Goal: find which of 11 crystals of space group I4/mmm that contain gold has a density of 9.885 g/cm³, within 0.200 g/cm³. We calculate the density one candidate at a time with r2SCAN in the unnamed code. For guidance we list the known mean atomic mass of each candidate:

```
candidate  mean atomic mass (u)
Ta8Au                    182.73
InAu3Sb2                 158.21
AgAuSn                   141.18
CuAuSn                   126.41
Ag8Au                    117.77
LuAu2                    189.64
Nb8Au                    104.47
CoAuSn                   124.87
NiAuSn                   124.79
AuPd3                    129.06
V8Au                      67.17
```

Earlier results for crystals of space group I4/mmm that contain gold show that those with a higher mean atomic mass mostly have a higher density. This guides the choice of candidates.

We begin the search at V8Au, which yields 8.170 g/cm³.

The result lies below the target. Next is Nb8Au, whose mean atomic mass is higher (104.47 u), and it yields 9.674 g/cm³.

Linear estimate: a mean atomic mass of about 109.70 u. Nearest remaining candidate: Ag8Au (117.77 u). Result: 11.303 g/cm³.

The search stops here after three runs. The results so far and the search rule put the wanted mean atomic mass between 104.47 u and 117.77 u, but none of the untried candidates falls in that range. The closest result is 9.674 g/cm³ for Nb8Au.